To find a crystal with a formation energy of −1.273 eV/atom, within 0.100 eV/atom, among 10 crystals of space group I-42m, we calculate the formation energy of the candidates one by one, with PBE in CP2K.

Earlier calculations give the mean nearest-neighbour distance of each candidate, as listed below.

<table>
<tr><th>candidate</th><th>mean nearest-neighbour distance (Å)</th></tr>
<tr><td>Zr3TiO8</td><td>1.995</td></tr>
<tr><td>Li3PTe4</td><td>2.609</td></tr>
<tr><td>Li3AsTe4</td><td>2.677</td></tr>
<tr><td>Li3SbTe4</td><td>2.735</td></tr>
<tr><td>BaSrZr2O6</td><td>2.248</td></tr>
<tr><td>Li3BiTe4</td><td>2.745</td></tr>
<tr><td>BaHf2PbO6</td><td>2.236</td></tr>
<tr><td>In4SbAs2P</td><td>2.658</td></tr>
<tr><td>Zr3HfSe8</td><td>2.662</td></tr>
<tr><td>Zr2HfTiS8</td><td>2.454</td></tr>
</table>

Earlier results for crystals of space group I-42m show that those with a larger mean nearest-neighbour distance mostly have a higher formation energy, and this guides the choice.

We start with Zr3TiO8, which gives −3.315 eV/atom.

That is too low, so we turn to a crystal with a larger mean nearest-neighbour distance: Zr2HfTiS8, whose mean nearest-neighbour distance is 2.454 Å. It gives −1.314 eV/atom.

So this is the crystal in question, and no further candidates need to be checked.